Which pressure gives SiSnPbC (P3m1) a lattice parameter a of 3.311 Å, within 0.003 Å? Each run is a rev-vdW-DF2 calculation in VASP. Runs are limited to 0, 1.5, 3 and 4.5 GPa.

Run 1 at 0 GPa yields 3.353 Å. The value so far is too high. Since pressure usually shortens the lattice parameters, the next setting is 1.5 GPa, which gives 3.332 Å. From a linear estimate, the target lies at about 3.0 GPa. Running the nearest setting, 3 GPa: 3.312 Å. That lies close enough to the target of 3.311 Å, and the search stops here after three runs.